### Selecting a crystal by substitution energy from among point defects in crystals that contain aluminium

This workflow searches 12 point defects in crystals that contain aluminium for a substitution energy of 2.5 eV, accepting results within 0.1 eV. Each candidate is calculated in turn with PET-OMat-S in UPET 0.3.1.

For reference, the table below lists the distance to the site's neighbours of every candidate, taken from earlier calculations.

```
candidate   crystal structure                      defect  mean distance to neighbours (Å)
Al7Co                     P-1  Mn-doped, cell of 32 atoms                             2.75
Al2AsP                  P-4m2  Sn-doped, cell of 32 atoms                             2.60
AlPO4                     I-4  Si-doped, cell of 30 atoms                             1.62
ScAlN2                     Cm  Ge-doped, cell of 36 atoms                             1.88
Al5GaN6                  P31m  Mg-doped, cell of 36 atoms                             2.04
Al2NiAgRu                I4mm  In-doped, cell of 25 atoms                             2.92
Hf3Al2WC2                P3m1   B-doped, cell of 32 atoms                             2.25
LaY2AlO6                   R3  Sr-doped, cell of 30 atoms                             2.51
Mg2AlAgTe4              I-42m  Cd-doped, cell of 40 atoms                             2.84
Al5Cu2                    P-1  Sn-doped, cell of 35 atoms                             2.86
Al3Ga                    C2/m   B-doped, cell of 36 atoms                             2.82
Al2SbP                  P-4m2  Si-doped, cell of 32 atoms                             2.47
```

In earlier results for point defects in crystals that contain aluminium, crystals whose distance to the site's neighbours is larger mostly have a substitution energy that is lower. This trend steers the search.

The search starts with Si-doped AlPO4. Its substitution energy comes out at 2.9 eV. The result lies above the target. We therefore move to a larger distance to the site's neighbours and try Ge-doped ScAlN2 (1.88 Å), which gives 2.6 eV. That matches the target within the tolerance, and the search stops.